Among 9 films with (010) faces, I searched for one whose electron affinity equals 3.338 eV to within 0.100 eV, using PBEsol calculations in VASP, one candidate at a time. The band gap of each candidate is known from earlier calculations and is listed below.

\begin{tabular}{lrrr}
\hline
candidate & crystal structure & film & band gap (eV) \\
\hline
Al3Ga2P4N(010) & Cm & 5.6 Å & 0.629 \\
LaNbO4(010) & C2/c & 17.1 Å & 3.508 \\
GaCuTeSe(010) & Cc & 8.2 Å & 1.005 \\
Li2TiO3(010) & C2/c & 8.6 Å & 2.151 \\
CaF2(010) & Pnma & 5.3 Å & 6.905 \\
Y2O3(010) & Pccn & 12.1 Å & 2.254 \\
CsPbI3(010) & Pnma & 4.8 Å & 3.120 \\
LaY3O6(010) & Cm & 7.3 Å & 2.760 \\
Si5Ge3C2(010) & Cm & 3.5 Å & 0.589 \\
\hline
\end{tabular}

For films with (010) faces, earlier calculations show that the electron affinity mostly falls as the band gap rises: a larger band gap usually comes with a smaller electron affinity. This guided my choice. Starting with CaF2(010), I obtain 1.556 eV. Since the result falls short of the target, the next candidate has a smaller band gap. I took LaNbO4(010) (3.508 eV) and obtained 3.391 eV. The search therefore ends here, with this crystal as the one sought.